### Finding the biaxial strain in the (001) plane at which W4Se5S3 (Pm) attains a chosen mean nearest-neighbour distance

At what biaxial strain in the (001) plane does W4Se5S3 (Pm) reach a mean nearest-neighbour distance of 2.461 Å, within 0.001 Å? I addressed this with a series of rev-vdW-DF2 calculations in VASP. Calculations can be carried out only at the following settings: -1.6, -0.8, 0, +0.8 and +1.6 %.

I began at +1.6 % and obtained 2.482 Å. The value obtained so far was too high. Since stretching a crystal usually moves its atoms apart, I chose 0 % as the next setting, which gave 2.471 Å. A linear estimate from the last two runs places the target near -1.45 %. I therefore ran at -1.6 %, the closest setting available, and obtained 2.462 Å. This lies within the tolerance around the target of 2.461 Å, so I ended the search after three runs.